This search asks which biaxial strain in the (110) plane gives Ba2FeHgS4 (P4/mmm) a strain normal to the plane of -0.245 %, with a tolerance of 0.050 %. The answer comes from a series of calculations with PBEsol in the unnamed code. Only -1, -0.5, +0.5 and +1 % are available as settings for the runs, and any answer must be chosen from among them.

A first run at -0.5 % gives us 0.253 %. With a value that is too high, we can use what physics tells us to pick the next setting. In this case a crystal that is stretched in a plane usually gets thinner across it, which points toward +1 %, and that setting gives -0.513 %.

From a linear estimate based on the latest two runs, the target should be reached at about +0.48 %. We choose +0.5 % as the nearest setting and obtain -0.255 %. This is close enough to -0.245 % to count as a match, so no further runs are needed. In total we made three runs.

For reference, here are all of these runs again, in the order they were made.

```
strain (%)  normal strain (%)
-0.5                    0.253
1                      -0.513
0.5                    -0.255
```